Crystals that contain mercury screened for a target bulk modulus

Among 11 crystals that contain mercury, the task is to find one with a bulk modulus of 49.91 GPa, within 2.00 GPa. The bulk modulus is calculated with MACE-MPA-0 in MACE 0.3.16, one candidate at a time. For each candidate, the volume per atom has been calculated before. These values are collected in the table below.

```
candidate,structure,volume per atom (Å³)
CdHgSeS,Pmm2,28.6
Hg4Pd5,I4/mmm,18.1
Mn2HgSe2S,Imm2,26.3
Hg2SeS,R-3m,23.3
SrHg,CsCl type,32.8
Zn2Hg2SeS3,P3m1,24.4
Zn2Hg2PbS5,Imm2,25.1
MgHgO2,Amm2,13.4
ZnCdHg2S4,Cm,25.0
Cd3HgSeS3,P3m1,27.5
CdHg2Se2S,Imm2,29.4
```

Since earlier results for crystals that contain mercury mostly pair a larger volume per atom with a lower bulk modulus, the volume per atom of each candidate serves as a guide to its bulk modulus.

1. First, Hg2SeS is calculated, giving 59.87 GPa.
2. That is too high. A candidate with a larger volume per atom is needed, so Mn2HgSe2S (26.3 Å³) comes next and gives 40.30 GPa.
3. A linear estimate from the last two results places the target near a volume per atom of 24.8 Å³. The closest remaining candidate is ZnCdHg2S4 (25.0 Å³), which gives 52.47 GPa.
4. From the last two results, a straight line reaches the target at a volume per atom of roughly 25.3 Å³. The remaining candidate closest to this is Zn2Hg2PbS5, at 25.1 Å³, and it gives 44.44 GPa.

The search stops here. Based on the results collected and the rule used for the search, the crystal we are looking for should have a volume per atom between 25.0 Å³ and 25.1 Å³, but no candidate that has not yet been tried lies in that interval. The nearest value found was 52.47 GPa, for ZnCdHg2S4.